Target: volume per atom of 15.80 Å³, tolerance 1.00 Å³. Candidates: 11 crystals of two elements. Method: PBE. Program: VASP 6.6.1. Calculations are made one candidate at a time. The mean atomic mass of each candidate is already known and is listed below.

| candidate | mean atomic mass (u) |
|---|---|
| Zn5O2 (I4/mmm) | 51.3 |
| In3Se (P6/mmm) | 105.9 |
| NbSn2 (fluorite) | 110.1 |
| ZrTa3 (Cu3Au type) | 158.5 |
| BeS (Pbam) | 20.5 |
| PtB10 (P-62m) | 27.6 |
| LiSb7 (P-6m2) | 107.4 |
| SnH5 (F-43m) | 20.6 |
| Mg3Te2 (P6/mmm) | 65.6 |
| GaMo (P4/nmm) | 82.8 |
| Be2Se (Cmmm) | 32.3 |

Among crystals of two elements, a higher mean atomic mass has mostly gone with a larger volume per atom in earlier results. The next candidate is chosen on this basis.

Candidate 1: ZrTa3. Calculated volume per atom: 19.74 Å³.

The value is too high. NbSn2, with its lower mean atomic mass of 110.1 u, is calculated next and yields 25.65 Å³.

The result for NbSn2 moved away from the target, contrary to the rule of thumb. Mean atomic mass therefore does not determine the outcome alone. The search continues. To lower the result, GaMo is chosen, whose mean atomic mass is lower (82.8 u). Its value is 15.57 Å³.

This crystal is the one sought, and the search ends.